## Matching a wanted maximum atomic spin moment within crystals that contain manganese

Which of 9 crystals that contain manganese has a maximum atomic spin moment of 1.599 μB, within 0.070 μB? I worked through them one at a time with revPBE calculations in VASP. Before these calculations, the geometries had already been relaxed with PBEsol. From earlier calculations I already had the density of states near the Fermi level of each candidate:

```
candidate          DOS within 0.2 eV of the Fermi level (states/eV per atom)
LaMnSi (P4/nmm)                                                          0.7
MnInNiPt (F-43m)                                                         0.6
MnInNiIr (F-43m)                                                         0.6
Mn6GaSn (P-6m2)                                                          1.2
MnInNiAu (F-43m)                                                         0.6
MnCo3 (R-3m)                                                             1.1
LaMn2Si2 (I4/mmm)                                                        0.6
MnInNiPd (F-43m)                                                         0.6
LaMnAu2 (P4/mmm)                                                         0.6
```

I chose the next candidate using a trend from earlier results: for crystals that contain manganese, a higher density of states near the Fermi level mostly means a smaller maximum atomic spin moment. First I calculated MnInNiIr and got 3.588 μB. With the value too high, the next candidate is MnCo3, with a higher density of states near the Fermi level (1.1 states/eV per atom). It yields 2.841 μB. Since the value is too high, the next choice is Mn6GaSn, whose density of states near the Fermi level is higher at 1.2 states/eV per atom. The result is 1.648 μB. That matches 1.599 μB, so this is the crystal I was after, found in three runs.